We look for the thickness of a hydrogen-capped film with (110) faces that brings the electron affinity of SiC (zinc blende) to 2.45 eV (tolerance 0.04 eV), calculating with r2SCAN in GPAW 26.7.0. Only the settings 6.2, 9.2, 12.3 and 15.4 Å are available for runs.

Starting at 15.4 Å, the result is 3.16 eV. 9.2 Å is tried next and gives 2.83 eV. It was the only direction left, because the first run used an extreme setting and its value was too high. Still short of the target, so we continue in the same direction to 6.2 Å and get 2.45 eV. The result lies within the tolerance, and the search ends after three runs.